At which pressure does the lattice parameter c of PdTe2 (CdI2 type) reach 5.0220 Å, within 0.0040 Å? I answer this question with calculations using PBEsol in Quantum ESPRESSO. The available data are limited to the settings 0, 0.5, 1 and 2 GPa.

At 2 GPa, the starting point, the result is 4.9865 Å. It is known that pressure usually shortens the lattice parameters. With the current value too low, this points me towards 0.5 GPa, where the result is 5.0392 Å. The straight line through the previous two results meets the target near 0.99 GPa. I chose 1 GPa as the closest setting and obtained 5.0202 Å. This meets the target of 5.0220 Å within the tolerance, which concludes the search.